I want the number of layers that brings the ionisation energy of SnS2 (CdI2 type) to 6.709 eV, within 0.007 eV, and I find it through optB88-vdW calculations in SIESTA 5.4.2. Before these calculations, I relaxed the crystal structures with PBE+D3(BJ). Only the following settings can be used for a run: 1, 2, 3 and 4 layers.

The first run, at 1 layer, gives 6.853 eV. Because the first run, at the end of the range, gave a value that was too high, I could only move in one direction. I chose 2 layers and obtained 6.830 eV. The last step went the right way but not far enough, so I run further on at 4 layers. It gives 6.708 eV. The search is complete after three runs, as the result falls within the tolerance.